The runs below seek the number of layers at which SnPbO2 (P4/nmm) has a band gap of 2.25 eV, within 0.07 eV. All of them were carried out with PBE0@PBE in GPAW. The crystal structures used here had already been relaxed with rev-vdW-DF2 before these calculations were run. Runs can be carried out at 1, 2, 3 and 4 layers and at no other settings.

At 4 layers, the starting point, the calculation yields 2.06 eV. The search began at one end of the settings, where the result turned out too low. Only one direction was left open after that, and the following run, at 2 layers, gave 3.20 eV. The results at 2 layers and 4 layers bracket the target. The next calculation is therefore done at 3 layers, in between, and yields 2.24 eV. That result lies close enough to the target of 2.25 eV, and no further runs were needed.